Search over biaxial strain in the (001) plane for a target volume per atom of Na2MoO4 (spinel)

Calculations with r2SCAN in the unnamed plane-wave code were used to find at which biaxial strain in the (001) plane the volume per atom of Na2MoO4 (spinel) came to 13.307 Å³, within 0.030 Å³. No runs were possible at settings other than -1, 0, +1 and +2 %.

A first run was made at +2 %, giving 13.697 Å³. At this point the result was too high. It is known that stretching a crystal usually gives it more volume, so the search moved to 0 %. This gave 13.312 Å³. Since this lay within the tolerance, the search was complete.